**A target ionisation energy among films that contain indium**

This section seeks, among 12 films that contain indium, one whose ionisation energy is 4.5 eV within 0.1 eV. Each candidate is calculated in turn with PBEsol+D3 in GPAW 26.7.0. Structural relaxation had already been done with PBEsol, and the calculations use those structures.

Values of the band gap, known from earlier calculations, are collected below for all candidates.

```
candidate           crystal structure                    film  band gap (eV)
AlGaInAs3(100)                   Imm2                   8.2 Å            0.9
AlGaInN3(001)                    P2_1                   9.8 Å            1.7
In2SbAs(11-20)                    R3m                   8.9 Å            0.8
In2BAs3(11-20)                   P3m1                   6.0 Å            0.3
GaInO3(100)                      C2/m                  19.1 Å            1.6
InSb(110)                           –  9 Å, Sb at the surface            0.7
AlGa2In3As3P3(010)                 Cm                  18.3 Å            0.8
Ga2InP3(11-20)                   P3m1                   3.9 Å            1.8
In2SeS(100)                    Pmn2_1                   4.0 Å            1.2
Al2InAsP2(11-20)                 P3m1                  10.0 Å            0.9
In3SbAsP(010)                      Cm                   8.7 Å            1.0
AlInO3(10-10)                P6_3/mmc                   8.5 Å            1.4
```

Earlier results for films that contain indium show that those with a larger band gap mostly have a higher ionisation energy. This guides the choice among the candidates.

Starting with In2SbAs(11-20), the calculation gives 4.7 eV. Too high a result points to a smaller band gap, and InSb(110), at 0.7 eV, is calculated next, yielding 4.6 eV. This crystal is therefore the one that was sought.